**Search over pressure for a set lattice parameter c of Hg2TeSe (R-3m)**

The question is which pressure brings the lattice parameter c of Hg2TeSe (R-3m) to 20.5212 Å, within 0.0100 Å. Calculations with PET-OMat-S in UPET answer it. The available settings are 0, 0.5, 1 and 1.5 GPa. No others can be run.

The first run, at 0 GPa, gives 20.7385 Å. The value so far is too high. It is known that pressure usually shortens the lattice parameters. This points to 0.5 GPa. The run there gave 20.6592 Å. Fitting a straight line to the last two points puts the target at about 1.37 GPa. The run at 1.5 GPa, the nearest option, gives 20.5162 Å. This matches the target within the tolerance. The search ends here.